Among 11 crystals of space group P3m1, we want one whose volume per atom is 12.72 Å³, within 0.60 Å³. The volume per atom is calculated for each candidate in turn, with PBE in VASP 6.6.1.

Each candidate's mean atomic mass is known beforehand and is listed here.

\begin{tabular}{lr}
\hline
candidate & mean atomic mass (u) \\
\hline
MgMnO2 & 27.81 \\
Cd3Sn3Se5S & 93.36 \\
NbSi5C6 & 25.45 \\
Zn2HgTe2S & 103.10 \\
ZnHgAsBr & 105.20 \\
GaInAs2N4 & 48.80 \\
Ni3CuAg2 & 75.89 \\
TaWCO & 98.20 \\
Ga4In4As5N3 & 72.18 \\
MgCuSe2 & 61.45 \\
La2LuAlO6 & 57.58 \\
\hline
\end{tabular}

For crystals of space group P3m1, earlier results point to a trend: the mean atomic mass and the volume per atom mostly rise together. So a higher mean atomic mass suggests a larger volume per atom, and we pick accordingly. First up is Cd3Sn3Se5S, with a volume per atom of 32.93 Å³. Too high. Next is NbSi5C6, whose mean atomic mass is lower at 25.45 u, and it gives 11.13 Å³. A linear estimate from the last two points lands at about 30.40 u for mean atomic mass. The closest remaining candidate is MgMnO2 (27.81 u), which gives 12.95 Å³. This crystal fits the requirement, which wraps up the search after three runs.